### Pressure required for a target lattice parameter a in HfSe2 (P4_2/nmc)

A target lattice parameter a of 4.6282 Å, with a tolerance of 0.0020 Å, is set for HfSe2 (P4_2/nmc). The required pressure is located by calculations with revPBE in GPAW 26.7.0. Runs are possible only at the following settings: 0, 0.5, 1, 1.5 and 2 GPa.

A value of 4.6361 Å results from the initial run at 0 GPa. Because pressure usually shortens the lattice parameters, and the value so far is too high, the search was moved to 1 GPa. A value of 4.6197 Å was found.

The last two runs, joined by a straight line, point to about 0.48 GPa. The nearest setting that can be used is 0.5 GPa, where 4.6278 Å is found. The target of 4.6282 Å is thereby met within the tolerance. No further runs are needed.